Here the pressure is varied until the lattice parameter a of CoSi2 (fluorite) comes to 5.23 Å, allowing 0.01 Å either way. Each run is a PBE calculation in Quantum ESPRESSO 7.5. Runs can be set up at 0, 5, 10, 15 and 20 GPa, but not at any setting other than these.

The first run, at 0 GPa, gives 5.36 Å. So far the result is too high, and because pressure usually shortens the lattice parameters, the search moves to 5 GPa. That run gives 5.31 Å.

The linear estimate from the last two runs is about 13.0 GPa. The nearest setting I can use is 15 GPa, and it gives 5.23 Å. That is within tolerance of the target, so the search stops here.